# Locating the biaxial strain in its plane that gives WMoTe2S2 (single layer) a chosen electron affinity

This brief seeks the biaxial strain in its plane that brings the electron affinity of WMoTe2S2 (single layer) to 3.93 eV within 0.03 eV, using PBEsol in VASP. The available settings are limited to 0, +1, +2 and +3 %.

A first run at +3 % yields 4.13 eV. Too high at the first, end-of-range setting. That leaves settings on one side only. The next, +2 %, gives 3.99 eV.

Not yet far enough, so the search continues to 0 %, which gives 3.73 eV. The target lies between the results at 0 % and +2 %, so the next run is at +1 %, between them. It gives 3.85 eV. Between +1 % and +2 % the result crosses 3.93 eV, but no available setting gets close enough. The nearer of the two is +2 % (3.99 eV). A straight-line estimate places the target at about +1.6 %.